A prescribed mean nearest-neighbour distance for PtW (Pmma) and the biaxial strain in the (100) plane required to reach it

The following question is considered: at which biaxial strain in the (100) plane is a mean nearest-neighbour distance of 2.689 Å obtained for PtW (Pmma), within 0.004 Å? It is answered by calculations with r2SCAN in VASP 6.6.1. The settings open to calculation are restricted to -3, -2, -1 and 0 %.

The search is begun at -1 %, where 2.714 Å is obtained.

Because the current result is too high and stretching a crystal usually moves its atoms apart, the search proceeds to -2 %. The value found there is 2.687 Å.

This value lies within the tolerance of the target, so the search is concluded after two runs.

By interpolation between the calculated points, exactly 2.689 Å would be obtained at about -1.93 %.